## Finding a crystal with a target band gap among crystals of space group P4/nmm that contain sulfur

The aim is to find, among 11 crystals of space group P4/nmm that contain sulfur, one with a band gap of 2.884 eV to within 0.100 eV. I compute the band gap for one candidate at a time using LDA in GPAW 26.7.0. The volume per atom of each candidate is known from earlier calculations and is listed in the table below.

```
candidate,volume per atom (Å³)
ZrS,16.8
HfGeS,16.5
ZrSiS,16.2
NaLiS,16.5
NaCuS,15.6
NiS,15.0
HfSiS,15.9
BaCuSF,17.8
BaAgSF,19.5
RbLiS,21.8
KLiS,19.9
```

Among crystals of space group P4/nmm that contain sulfur, a larger volume per atom has mostly gone with a larger band gap in earlier results, and I rely on this to choose among the candidates.

A first calculation for ZrS yields 0.000 eV. The value lies below the target, so I select RbLiS, with a larger volume per atom of 21.8 Å³. I find 2.904 eV. This crystal is the one sought, as its value is close enough to 2.884 eV to meet the tolerance.